The goal is the biaxial strain in the (001) plane that brings the volume per atom of Sr2CuO3 (Immm) to 14.949 Å³, within 0.020 Å³. We calculate with PBE in VASP 6.6.1. The data set contains runs at -2.4, -1.6, -0.8 and 0 % only.

A first run at -2.4 % returns 14.482 Å³. The current value is too low, and stretching a crystal usually gives it more volume. The search therefore continues with -1.6 %, where it finds 14.635 Å³. A straight line through the two latest runs hits the target at roughly +0.04 %. At 0 %, the nearest available setting, the result is 14.952 Å³. With this result inside the tolerance, the search is complete.